The aim was to find, among 8 crystals that contain germanium, a crystal whose elastic constant C12 equals 47.19 GPa to within 2.00 GPa. Each candidate was calculated in turn using GFN1-xTB in tblite.

The volume per atom of each candidate, as obtained in earlier calculations, appears in the table below.

| candidate | volume per atom (Å³) |
|---|---|
| SiGe (P6_3mc) | 23.140 |
| GeC (rock salt) | 10.638 |
| Si5GeSn2 (P3m1) | 24.729 |
| Ge7Sn5 (P3) | 27.420 |
| Si3Ge3SnC (P3m1) | 20.764 |
| Si4Ge7Sn (P3m1) | 24.123 |
| SiGeC6 (P-4m2) | 8.418 |
| SiGe3Sn6 (R3m) | 29.476 |

Among crystals that contain germanium, earlier results show that a larger volume per atom generally goes with a lower elastic constant C12. This trend guided the choice of candidates.

The search started with Si5GeSn2, yielding 49.20 GPa.

Since the value was too high, Ge7Sn5 was calculated next, its volume per atom of 27.420 Å³ being larger. The result was 51.51 GPa.

Ge7Sn5 did not follow the expected trend and moved the result away from the target. Since the volume per atom evidently does not account for everything, further candidates were calculated. With the result above the target, the search moved to SiGe3Sn6, whose volume per atom is larger at 29.476 Å³, and obtained 48.22 GPa.

This crystal thus satisfies the target of 47.19 GPa and concludes the search.